The volume per atom of NiS (NiAs type) was calculated with VASP at the PBEsol level for several values of the biaxial strain in the (0001) plane, until a value of 12.588 Å³ was reached within 0.030 Å³. Only the settings -2.4, -1.2, 0, +1.2 and +2.4 % could be sampled in the calculations.

The first calculation, performed at 0 %, yielded 12.746 Å³. The value obtained so far was too high. Since stretching a crystal usually gives it more volume, the search moved to -2.4 %, which gave 12.459 Å³. A linear estimate from the previous two runs suggests -1.3 %. Accordingly, -1.2 % was chosen as the nearest available setting, yielding 12.594 Å³. This result agrees with the target within the tolerance, so that no further runs were required.

For reference, the runs discussed above are tabulated below in the order in which they were made.

| strain (%) | volume per atom (Å³) |
|---|---|
| 0 | 12.746 |
| -2.4 | 12.459 |
| -1.2 | 12.594 |